**The pressure at which NaLaSn2O6 (Fm-3m) reaches a target minimum direct gap**

The question was at which pressure the minimum direct gap of NaLaSn2O6 (Fm-3m) comes to 3.055 eV, within 0.040 eV. We answered it with r2SCAN calculations in the unnamed code. Only the settings 0, 2.5, 5, 7.5 and 10 GPa can be computed.

We started at 0 GPa and obtained 2.512 eV. The search began at an extreme setting. That run gave a value below the target. All remaining candidates therefore lie on one side. The next run, at 2.5 GPa, gives 2.707 eV. Drawing a straight line through the last two results gives about 7.0 GPa for the target. The closest setting available, 7.5 GPa, gave 3.070 eV. This meets the tolerance. In total, the search required three runs.